**Searching crystals of three elements for a target transverse speed of sound**

The search is for a crystal among 13 crystals of three elements whose transverse speed of sound is 2.819 km/s, within 0.040 km/s. Candidates are calculated one at a time with EAM in LAMMPS 22 Jul 2025.

For all candidates, the mean atomic mass is known beforehand. It is listed below.

```
candidate          mean atomic mass (u)
Co3NiCu4 (C2)                     61.21
Fe3Ni2Pt (Cmmm)                   80.00
CoNi6Pt (Fm-3m)                   75.77
Ta2CoMo (Heusler)                129.20
Fe4Ni5Pt (P2/m)                   71.19
Co2CuAg (P-6m2)                   72.32
Co3Ni3Pt2 (C2/m)                  92.88
Ta2W3Mo (Cmm2)                   168.23
CoNi2Cu (Pmm2)                    59.97
TiCu6W (Pmm2)                     76.62
CoNiCu (I4mm)                     60.39
Ta2W2Mo (Cm)                     165.11
Zr2CuPt (P4/mmm)                 110.27
```

The choice of candidates rests on earlier results for crystals of three elements: in these, a higher mean atomic mass usually comes with a lower transverse speed of sound.

The calculation for the first candidate, Co2CuAg, yields 2.194 km/s. To raise the value, a crystal with a lower mean atomic mass is needed. CoNi2Cu, with 59.97 u, gives 2.911 km/s. A straight line through the last two results suggests a mean atomic mass near 61.55 u. Co3NiCu4, at 61.21 u, is the nearest remaining candidate and yields 2.697 km/s. The value falls short of the target, so the search moves to a lower mean atomic mass, taking CoNiCu (60.39 u). Its result is 2.820 km/s. With this result the search is complete after four runs, and this crystal is the one sought.